Which of 17 crystals that contain platinum has a volume per atom of 17.11 Å³, within 0.30 Å³? To find out, the volume per atom was calculated for one candidate after another with r2SCAN in VASP. The mean atomic mass was already available for all the candidates and is listed below.

| candidate | mean atomic mass (u) |
|---|---|
| Nb6InPt (P-4m2) | 108.42 |
| HfPt2Sn (Heusler) | 171.84 |
| Fe4Co3Pt (Cmmm) | 74.41 |
| PtIr (Cmmm) | 193.65 |
| TiPtIr2Si4 (Pm) | 92.47 |
| TiPt (P2_13) | 121.47 |
| Al4CoCu2Pt (Cmmm) | 61.13 |
| HfNi2PtSi4 (Pm) | 75.41 |
| Al4Co2Pt (Cm) | 60.12 |
| PdPtSe2 (P-3m1) | 114.86 |
| NbPt (NiAs type) | 143.99 |
| Zn2GaPt (F-43m) | 98.89 |
| Li8PtO6 (R-3) | 23.11 |
| Nb7Pt6 (R-3m) | 140.06 |
| Cu5Pt (P2/m) | 85.47 |
| LaCu3Pt2 (P6/mmm) | 119.95 |
| NiPtSiGe (P2_1/m) | 88.62 |

Previous results indicate that, for crystals that contain platinum, those with a higher mean atomic mass tend to have a larger volume per atom as well. I used this to select the candidates.

The search started with Li8PtO6, giving a volume per atom of 8.41 Å³. The result falls short of the target, so NbPt was chosen for its higher mean atomic mass (143.99 u). It gives 18.98 Å³. The last two results give a linear estimate of about 122.60 u for the mean atomic mass. Among those left, TiPt comes nearest at 121.47 u, and its result is 16.17 Å³. The value is below the target, so the next candidate has a higher mean atomic mass. This is Nb7Pt6 (140.06 u), which gives 17.01 Å³. This is close enough to 17.11 Å³ to meet the tolerance, so this crystal is the one that was wanted.